# Data on crystals that contain barium: selection by band gap

Which of 13 crystals that contain barium has a band gap of 0.448 eV, within 0.100 eV? The band gap is calculated for one candidate at a time, with LDA in VASP.

Earlier calculations provide the formation energy of every candidate. The values are shown below.

| candidate | structure | formation energy (eV/atom) |
|---|---|---|
| Ba2TiSnO6 | Amm2 | -3.0645 |
| Ba2SrSn3O9 | P-3m1 | -2.6211 |
| BaHfH6 | C2/m | -0.4410 |
| Cs4Ba3Na5 | Amm2 | 0.0897 |
| CsBa2PI2 | P-6m2 | -1.5907 |
| Ba2SrCaSn4O12 | I4/mmm | -2.5844 |
| BaHf2PbO6 | I4mm | -3.3724 |
| Ba6SnPbO2 | P4/mmm | -1.5658 |
| BaSrTiSnO6 | P4mm | -3.0787 |
| BaCa2Sn3O9 | P4/mmm | -2.5351 |
| Ba2HN | R-3m | -0.7510 |
| Ba3Si2 | P4_32_12 | -0.4756 |
| BaClF | P4/nmm | -3.5050 |

A trend known from earlier results for crystals that contain barium was used: a higher formation energy mostly goes with a smaller band gap. For the first candidate, BaHfH6, a value of 0.000 eV is found. With the result too low, Ba3Si2 is taken next, as its formation energy of -0.4756 eV/atom is lower. It gives 0.387 eV. The target of 0.448 eV is matched within the tolerance by this crystal, and the search was closed after two runs.